# Determination of the volume per atom at which Li2S (antifluorite) attains a prescribed pressure

The following question is considered: at which volume per atom is a pressure of 0.0 GPa obtained for Li2S (antifluorite), within 0.1 GPa? It is answered by calculations with r2SCAN+rVV10 in the unnamed plane-wave code. The settings open to calculation are restricted to 14.907, 15.211, 15.417 and 15.82 Å³.

The first run, at 15.417 Å³, gives -0.6 GPa.

Because the current result is too low and a smaller volume means a higher pressure, the search proceeds to 14.907 Å³. The value found there is 0.9 GPa.

From a straight line through the two most recent results, the target is expected at about 15.21 Å³. At 15.211 Å³, the closest setting available, 0.0 GPa is obtained.

The tolerance is thereby met, and no further runs are needed.